This search looks for the strain along [010] under uniaxial stress that gives HfTiCN (Cm) a mean nearest-neighbour distance of 2.159 Å, within 0.001 Å. Each run is a calculation with PBEsol in VASP. Runs were possible at a fixed set of values, namely -1.5, -0.75, 0, +0.75 and +1.5 %.

The first run, at 0 %, gives 2.167 Å. So far the value is too high. Physics tells us that stretching a crystal usually moves its atoms apart. That points the search toward -1.5 %. The run there gives 2.159 Å. That is within the tolerance, so the search ends here.